The question is at which biaxial strain in the (0001) plane the band gap of ZnCdSeS (P3m1) reaches 0.608 eV, within 0.004 eV. It is answered by calculations with PBE in VASP. At settings other than -1, 0, +1 and +2 %, no runs could be done.

A first run is made at -1 %. It gives 0.543 eV. At the outermost setting the first result falls short of the target. The remaining candidates all lie on one side of it, so +1 % follows, with the result 0.606 eV. This lies within the tolerance, and the search ends after two runs.